For BiSbTe2O2 (Cmmm), the pressure is sought at which the lattice parameter c equals 3.353 Å within a tolerance of 0.004 Å. The calculations use optB88-vdW in CP2K 2026.2. At settings other than 0, 1.5, 3, 4.5 and 6 GPa, no runs could be done.

At 0 GPa, the first calculation yields 3.399 Å. The current result is too high, and pressure usually shortens the lattice parameters. This fixes the side on which the next setting is chosen. At 1.5 GPa the calculation gives 3.375 Å. A linear estimate from the last two results places the target near 2.9 GPa. The run is made at 3 GPa, the closest available setting, and yields 3.353 Å. This result is close enough to the target of 3.353 Å, so the search stops here, after three runs in total.

Each of the runs discussed above appears in the table below, in order of execution.

```
pressure (GPa)  c (Å)
0               3.399
1.5             3.375
3               3.353
```